To find the biaxial strain in the (0001) plane that gives ZrTe2 (CdI2 type) a volume per atom of 28.33 Å³ (within 0.03 Å³), I ran a series of LDA calculations in CP2K 2026.2. Runs can be set up at -0.5, 0, +0.5 and +1 %, but not at any setting other than these.

The first run, at 0 %, gives 28.54 Å³. The value so far is too high. Since stretching a crystal usually gives it more volume, the next setting to try is −0.5 %, which gives 28.33 Å³. This result is close enough to 28.33 Å³, and the search ends after two runs.